Finding the biaxial strain in the (001) plane that gives YAl2 (cubic Laves) the density we want

At which biaxial strain in the (001) plane does YAl2 (cubic Laves) reach a density of 3.96 g/cm³, within 0.01 g/cm³? I worked this out with PBEsol calculations in GPAW 26.7.0. The setup allows runs at 0, +0.5, +1 and +1.5 %, but not at any other setting.

The first run, at 0 %, gave 3.99 g/cm³. With the current value too high, and given that stretching a crystal usually lowers its density, the sensible next step was +1 %. It produced 3.92 g/cm³. From a linear estimate through the last two runs, the target should be at about +0.43 %. At +0.5 %, the nearest available setting, the result was 3.96 g/cm³. With that, the target of 3.96 g/cm³ is met within the tolerance, and the search is done.

Below is a table of all the runs described above, in the order I made them.

| strain (%) | density (g/cm³) |
|---|---|
| 0 | 3.99 |
| 1 | 3.92 |
| 0.5 | 3.96 |